Target: an ionisation energy of 5.292 eV, within 0.060 eV, among 13 films that contain indium. Candidates are computed in turn with r2SCAN in VASP. Earlier calculations give the band gap of each candidate:

```
candidate          crystal structure    film  band gap (eV)
In2SbAs(110)                   I-42d   6.7 Å            0.5
ScIn2Cu3O6(010)                 C2/m   4.9 Å            0.9
In3SbAs2(100)                  I-4m2   8.8 Å            0.9
In2AsP(11-20)                    R3m   8.5 Å            1.4
GaInP2(11-20)                    R3m   6.0 Å            0.8
AlGaInAs3(11-20)                P3m1   8.3 Å            1.5
In2O3(0001)                     R-3c   9.7 Å            1.9
AlGaInP3(010)                     Cm   3.9 Å            2.3
Al2InN3(110)                  Cmc2_1   9.8 Å            2.0
GaInAg2Se4(100)                  I-4   6.0 Å            1.0
In6SbAs2P3(10-10)               P31m  13.0 Å            1.2
InAgSe2(110)                   I-42d   4.3 Å            2.2
Sc5InN6(100)                    C2/m   9.6 Å            1.0
```

Among films that contain indium, those whose band gap is larger have mostly shown a higher ionisation energy in earlier results. The search uses this as a guide. Starting with In2O3(0001), the calculated ionisation energy is 6.544 eV. This is too high. The next candidate should have a smaller band gap. ScIn2Cu3O6(010), at 0.9 eV, gives 4.572 eV. A straight line through the last two results puts the target at a band gap of about 1.3 eV. Of those left, In2AsP(11-20) comes nearest (1.4 eV) and gives 5.301 eV. This is the crystal that was wanted, and the search ends.